This section looks for the strain along [11-20] under uniaxial stress that brings the density of NbWTe4 (P-6m2) to 8.418 g/cm³ within 0.005 g/cm³. Each run is a rev-vdW-DF2 calculation in VASP. The settings we are able to run are -3, -2, -1 and 0 %, and no others.

We start at -3 % and get 8.481 g/cm³. We know that stretching a crystal usually lowers its density. With the current value too high, that points towards -2 %, and the run there gives 8.449 g/cm³. Drawing a straight line through the last two results, the target lies near -1.0 %. The nearest available setting, -1 %, gives 8.417 g/cm³. This is within the tolerance of the target, so the search stops here.